I looked among 12 crystals of four elements for an effective hole mass of 0.474 mₑ, within 0.050 mₑ. The effective hole mass was calculated for one candidate after another, with MS2 in VASP. The structures used here were relaxed beforehand with r2SCAN.

I start from the minimum direct gaps obtained in earlier calculations, which the table below gives for each candidate.

| candidate | structure | minimum direct gap (eV) |
|---|---|---|
| Mg2PbSe2S | Cmc2_1 | 2.606 |
| YScGaN3 | C2/m | 1.275 |
| AlGa2In2P5 | R3m | 1.339 |
| RbSn2Sb3O12 | R-3 | 2.245 |
| La2YAlO6 | R-3 | 4.680 |
| LaLu2YO6 | P4/mmm | 1.311 |
| SrCaZr2O6 | Cmmm | 3.703 |
| ZnCd6Te6Se | Cm | 0.910 |
| LaHfNO2 | Pmma | 1.451 |
| LaTiNO2 | Pmma | 1.055 |
| Cd6Te4SeS | C222 | 0.819 |
| Mg2GeSnS6 | R3 | 1.709 |

Among crystals of four elements, earlier results show that those with a larger minimum direct gap mostly have a larger effective hole mass. I used this to guide the choice.

For the first candidate, Mg2PbSe2S, the effective hole mass is 1.209 mₑ.

Since the result is too high, the next candidate has a smaller minimum direct gap. I chose RbSn2Sb3O12 (2.245 eV), which gives 6.237 mₑ.

The rule of thumb failed for RbSn2Sb3O12, whose result moved away from the target. The minimum direct gap is not the only factor, so I went on with the search. Since the result is too high, the next candidate has a smaller minimum direct gap. I chose Cd6Te4SeS (0.819 eV), which gives 0.199 mₑ.

A straight line through the last two results puts the target at a minimum direct gap of about 0.884 eV. Of the remaining candidates, ZnCd6Te6Se comes closest (0.910 eV), and it gives 0.190 mₑ.

Against the rule of thumb, ZnCd6Te6Se took the result further from the target. The minimum direct gap alone does not decide the outcome, and the search goes on. Since the result is too low, the next candidate has a larger minimum direct gap. I chose YScGaN3 (1.275 eV), which gives 0.451 mₑ.

This crystal meets the target of 0.474 mₑ, and I ended the search here.